Search among 9 films with (10-10) faces for an ionisation energy of 7.518 eV, tolerance 0.040 eV. Each candidate run separately with LDA in SIESTA 5.4.2. Geometry came from an earlier relaxation with PBE, not with the method used here. Known from earlier runs: the band gap of each candidate. See the table.

<table>
<tr><th>candidate</th><th>crystal structure</th><th>film</th><th>band gap (eV)</th></tr>
<tr><td>SiC(10-10)</td><td>P6_3mc</td><td>10.7 Å, H-capped</td><td>2.52</td></tr>
<tr><td>Zn3Cd3TeSe3S2(10-10)</td><td>P31m</td><td>12.6 Å</td><td>1.53</td></tr>
<tr><td>MgO(10-10)</td><td>wurtzite</td><td>11.5 Å</td><td>2.74</td></tr>
<tr><td>ZnS(10-10)</td><td>P6_3mc</td><td>11.1 Å</td><td>0.82</td></tr>
<tr><td>GaAs(10-10)</td><td>wurtzite</td><td>17.5 Å</td><td>0.54</td></tr>
<tr><td>ZnSe(10-10)</td><td>wurtzite</td><td>3.5 Å</td><td>2.50</td></tr>
<tr><td>HgTe(10-10)</td><td>P3_221</td><td>6.9 Å</td><td>0.83</td></tr>
<tr><td>Sc2AlN3(10-10)</td><td>P-3m1</td><td>8.1 Å</td><td>0.73</td></tr>
<tr><td>Rb2SnF6(10-10)</td><td>P-3m1</td><td>10.7 Å</td><td>5.03</td></tr>
</table>

Earlier results on films with (10-10) faces: band gap and ionisation energy mostly rise together. A larger band gap usually means a higher ionisation energy. This guides which candidate to try.

First candidate: ZnS(10-10). Ionisation energy: 5.146 eV. Too low a result points to a larger band gap, and MgO(10-10), at 2.74 eV, is calculated next, yielding 5.509 eV. Under target, so larger band gap next. Candidate Rb2SnF6(10-10), band gap 5.03 eV. Result: 7.529 eV. This is the crystal we were looking for. The search ends.